At which strain along [0001] under uniaxial stress does the density of GaInP2 (P3m1) reach 4.490 g/cm³, within 0.005 g/cm³? Calculations with PBEsol in Quantum ESPRESSO answer this. Calculations are available only at 0, +1.2, +2.4 and +3.6 %.

The search begins at 0 %, giving 4.517 g/cm³. The current value is too high. It is known that stretching a crystal usually lowers its density, so the search moves to +2.4 % and obtains 4.455 g/cm³. The last two runs, joined by a straight line, reach the target at about +1.0 %. The run at +1.2 %, the nearest setting, yields 4.488 g/cm³. This meets the target within the tolerance, and no further runs are needed.